Using mBEEF in VASP, we searched for the strain along [100] under uniaxial stress at which the minimum direct gap of SiO2 (rutile) came to 6.807 eV, within 0.010 eV. For this question, the available settings were -3, -2, -1 and 0 %, and each run used one of these values.

The first run, at 0 %, gave 6.591 eV. The value from the first run was too low, and that run had been made at one end of the range of settings. This left only settings on one side, and of these -2 % was run next, giving 6.725 eV.

From a straight line through the two most recent runs, the target lay at about -3.2 %. The next run was made at -3 %, the nearest available setting, and gave 6.806 eV. This met the target of 6.807 eV within the tolerance, so the search was complete.